### A target defect formation energy among oxygen vacancies in crystals that contain oxygen

The search covers 8 oxygen vacancies in crystals that contain oxygen. For each candidate, VASP 6.6.1 calculates the defect formation energy with PBE. The target is 2.654 eV, with a tolerance of 0.100 eV.

For each candidate, the maximum shift of a host atom is already known from earlier calculations. The table shows these values.

| candidate | crystal structure | defect | max. shift of a host atom (Å) |
|---|---|---|---|
| YTaSi2O8 | I-4m2 | O vacancy (site 2 of 2), cell of 35 atoms | 0.24 |
| Zn5CdO6 | Pmm2 | O vacancy (site 1 of 4), cell of 23 atoms | 0.44 |
| LaTaO4 | P2_1/c | O vacancy (site 4 of 4), cell of 23 atoms | 0.16 |
| HfGe2SnO8 | I-4 | O vacancy (2-fold site), cell of 23 atoms | 0.33 |
| Y2TaNbO8 | C2 | O vacancy (site 3 of 4), cell of 23 atoms | 0.26 |
| Ta2O5 | C2/m | O vacancy (site 3 of 3), cell of 27 atoms | 0.25 |
| LiTiFeO4 | Imm2 | O vacancy (site 3 of 4), cell of 27 atoms | 2.22 |
| LaAlO3 | I4/mcm | O vacancy (site 1 of 2), cell of 39 atoms | 0.07 |

The choice of candidates is guided by earlier results for oxygen vacancies in crystals that contain oxygen. In these, the defect formation energy is mostly lower when the maximum shift of a host atom is larger.

1. The first candidate is the O vacancy in LaAlO3. Its defect formation energy comes out as 6.150 eV.
2. This result is too high. The next candidate therefore has a larger maximum shift of a host atom. It is the O vacancy in LiTiFeO4, with a maximum shift of a host atom of 2.22 Å. Its result is 2.702 eV.

The target of 2.654 eV is met by this crystal. The search stops after two runs.